Among 9 single layers that contain chlorine, the one with an ionisation energy of 7.57 eV, within 0.08 eV, was sought. The ionisation energy was calculated for one candidate at a time with r2SCAN+D3(BJ) in VASP 6.6.1. The band gap of each candidate, as known from earlier calculations, is listed in the following table.

| candidate | band gap (eV) |
|---|---|
| ScAlCl6 | 4.38 |
| YCl3 | 5.59 |
| Zn3CdCl8 | 5.10 |
| ZnCdBr2Cl2 | 4.22 |
| InSb2S4Cl | 1.85 |
| ScCl3 | 4.35 |
| Cd2I3Cl | 2.70 |
| AlClO | 6.96 |
| Mg3ICl5 | 5.86 |

For single layers that contain chlorine, earlier results indicate that the ionisation energy is mostly higher where the band gap is larger. This was taken into account when the candidates were chosen.

The first candidate is ScAlCl6, whose ionisation energy was calculated as 8.39 eV. A crystal with a smaller band gap was needed after this high value, and Cd2I3Cl, at 2.70 eV, was calculated, giving 6.63 eV. As the value fell short of the target, ScCl3, whose band gap is larger at 4.35 eV, was calculated next and gave 8.54 eV. Too high a result led to the choice of a crystal with a smaller band gap, namely ZnCdBr2Cl2 (4.22 eV), which yielded 7.57 eV. The result matches the target of 7.57 eV, and the search among the crystals was ended.